### Searching tin-doped crystals that contain germanium for a target substitution energy

We have 11 tin-doped crystals that contain germanium and want one whose substitution energy is 0.23 eV, give or take 0.05 eV. The substitution energy is calculated with PBE in VASP 6.6.1, one candidate at a time.

From previous calculations we know the distance to the site's neighbours for every candidate. Here they are:

| candidate | crystal structure | defect | mean distance to neighbours (Å) |
|---|---|---|---|
| Pd4Si3Ge | R3 | Sn-doped, cell of 32 atoms | 2.92 |
| Co4Si3Ge | R3 | Sn-doped, cell of 32 atoms | 2.66 |
| Zr2Ge2PCl | P4mm | Sn-doped, cell of 24 atoms | 2.83 |
| Pt3SiGe | Cmcm | Sn-doped, cell of 30 atoms | 2.71 |
| Si7Ge3 | C2 | Sn-doped, cell of 30 atoms | 2.57 |
| ZrSi2Ge3N8 | Imm2 | Sn-doped, cell of 28 atoms | 2.14 |
| GeSb4Te4 | P-3m1 | Sn-doped, cell of 36 atoms | 3.15 |
| Ge3N4 | I-43d | Sn-doped, cell of 28 atoms | 2.04 |
| Si4GeC3 | P-43m | Sn-doped, cell of 32 atoms | 2.28 |
| SiGeO4 | P-42_1m | Sn-doped, cell of 24 atoms | 2.02 |
| Si5Ge | C2/m | Sn-doped, cell of 24 atoms | 2.55 |

We lean on earlier results for tin-doped crystals that contain germanium, in which a larger distance to the site's neighbours mostly goes together with a lower substitution energy.

Starting with Sn-doped Si7Ge3, we get a substitution energy of 0.46 eV. Too high. Going to a larger distance to the site's neighbours, we tried Sn-doped Pt3SiGe (2.71 Å) and got 0.18 eV. This is the one we were looking for, found after two runs.